Searching among crystals of four elements for a prescribed maximum zone-centre phonon frequency without LO shift

The question here is which of 9 crystals of four elements has a maximum zone-centre phonon frequency without LO shift of 142.2 cm⁻¹, within 20.0 cm⁻¹. The maximum zone-centre phonon frequency without LO shift is calculated with PBEsol in Quantum ESPRESSO 7.5, for one candidate at a time.

The table below gives the mean nearest-neighbour distance of every candidate, taken from earlier calculations.

\begin{tabular}{lr}
\hline
candidate & mean nearest-neighbour distance (Å) \\
\hline
Sr2TaGaO6 (Fm-3m) & 2.132 \\
MnAlCoSi (F-43m) & 2.417 \\
Ba2ZnWO6 (Fm-3m) & 2.137 \\
CsHgAs3O6 (R3) & 1.919 \\
HfTiN2O (I4mm) & 1.921 \\
CsGeI2Br (Pmmm) & 3.075 \\
Ba2LiBrO6 (Fm-3m) & 2.066 \\
MgPbTeSe (R3m) & 2.908 \\
Li2NbBiO6 (R-3) & 1.967 \\
\hline
\end{tabular}

Earlier results for crystals of four elements show that those with a larger mean nearest-neighbour distance mostly have a lower maximum zone-centre phonon frequency without LO shift. This guides the choice among the candidates.

A first calculation, for HfTiN2O, gives 809.2 cm⁻¹. Since the result exceeds the target, we turn to a larger mean nearest-neighbour distance and take MgPbTeSe, with 2.908 Å, which gives 204.0 cm⁻¹. A linear estimate through the last two points gives a mean nearest-neighbour distance of about 3.009 Å for the target. The remaining candidate closest to this is CsGeI2Br, with 3.075 Å, and the calculation gives 138.9 cm⁻¹. That agrees with 142.2 cm⁻¹ within the tolerance, so this crystal is the one we were looking for.